Screening of films that contain gallium for a given ionisation energy

Calculations with HSE06 in VASP were used to find which of 12 films that contain gallium has an ionisation energy of 5.8 eV, within 0.1 eV. We calculated one candidate at a time. All structures were first relaxed with PBEsol, a method other than the one used here. For each candidate, the band gap has been calculated previously. The values are collected below.

| candidate | crystal structure | film | band gap (eV) |
|---|---|---|---|
| Ga2InSb3(100) | Imm2 | 8.8 Å | 1.25 |
| GaCuSe2(110) | I-42d | 4.0 Å | 2.85 |
| GaCuTe2(110) | – | 8 Å, Te at the surface | 1.60 |
| VGaC2(11-20) | P6_3mc | 5.0 Å | 1.01 |
| GaN(110) | – | 8 Å, Ga at the surface | 0.24 |
| AlGaInAs3(11-20) | P3m1 | 8.2 Å | 1.73 |
| Ga4AsPN2(11-20) | – | 7 Å, P at the surface | 1.35 |
| GaSb(10-10) | wurtzite | 14.9 Å | 1.02 |
| AlGa2As3(11-20) | P3m1 | 6.0 Å | 0.82 |
| Al3GaSb4(11-20) | R3m | 10.9 Å | 1.04 |
| CaLiGaAs2(11-20) | P3m1 | 8.3 Å | 1.30 |
| GaInAsP(11-20) | R3m | 8.1 Å | 1.86 |

Earlier results for films that contain gallium show that those with a larger band gap mostly have a higher ionisation energy. This trend guides the choice of candidates.

For the first candidate, VGaC2(11-20), the ionisation energy came out as 4.9 eV. To raise the result, the next candidate needed a larger band gap. GaInAsP(11-20), with 1.86 eV, gave 5.5 eV. With the result below the target, we turned to GaCuSe2(110), whose band gap of 2.85 eV is larger. It yielded 6.2 eV. After three runs, no candidate met the search criterion. The values obtained, together with the selection rule, place the band gap of the sought crystal between 1.86 eV and 2.85 eV. No remaining untested crystal has a band gap in that range. The nearest value, 5.5 eV, was obtained for GaInAsP(11-20).